To find a crystal among 12 crystals that contain calcium with a mean nearest-neighbour distance of 2.1669 Å (within 0.0300 Å), candidates were calculated one after another at the MACE-MPA-0+D3(BJ) level using MACE.

The table below gives the known mean atomic mass for all candidates.

\begin{tabular}{lrr}
\hline
candidate & structure & mean atomic mass (u) \\
\hline
Ba2CaSbN & P4/mmm & 90.10 \\
Ca3N2 & R-3c & 29.65 \\
CaO & rock salt & 28.04 \\
Ca2ScBiO6 & R-3 & 43.01 \\
BaCaTi2O6 & Fm-3m & 36.91 \\
CaSc2HfO6 & P4/mmm & 40.45 \\
Sr2CaHf2O7 & I4mm & 57.02 \\
CaTiAl2O6 & R32 & 23.79 \\
SrCaPCl & P4/mmm & 48.53 \\
CaMg2BiP & P3m1 & 65.73 \\
BaCaSn2O6 & P4/mmm & 51.08 \\
Ca5As3H & P6\_3/mcm & 47.35 \\
\hline
\end{tabular}

The choice among the candidates is guided by earlier results for crystals that contain calcium, in which a higher mean atomic mass mostly came with a larger mean nearest-neighbour distance.

1. We began with CaMg2BiP, whose mean nearest-neighbour distance comes out as 2.7281 Å.
2. As the result is too high, BaCaTi2O6 was taken next because of its lower mean atomic mass, 36.91 u, and it gives 2.1332 Å.
3. A linear estimate from the last two results places the target near a mean atomic mass of 38.54 u. The closest remaining candidate is CaSc2HfO6, with 40.45 u. It gives 2.1240 Å.
4. Contrary to the rule of thumb, the result for CaSc2HfO6 moved away from the target, which shows that the mean atomic mass alone does not determine the outcome. Since the result falls short of the target, we moved to a higher mean atomic mass and calculated Ca2ScBiO6 (43.01 u), obtaining 2.1463 Å.

This matches the target of 2.1669 Å within the tolerance, so this crystal is the one in question.